At which biaxial strain in the (001) plane does the density of MoO3 (P2_1/m) come to 4.55 g/cm³, within 0.01 g/cm³? This question is addressed by rVV10 calculations performed with the unnamed code. Runs are available exclusively at 0, +1.5, +3 and +4.5 %, and no intermediate settings were examined.

At 0 %, the first run returns 4.63 g/cm³. The present value is too high. Because stretching a crystal usually lowers its density, the appropriate next setting is +1.5 %, and this yields 4.59 g/cm³. A linear estimate based on the last two runs places the target near +3.0 %. The closest setting available is +3 %, which yields 4.55 g/cm³. This value meets the target within the tolerance, and no further calculations are required.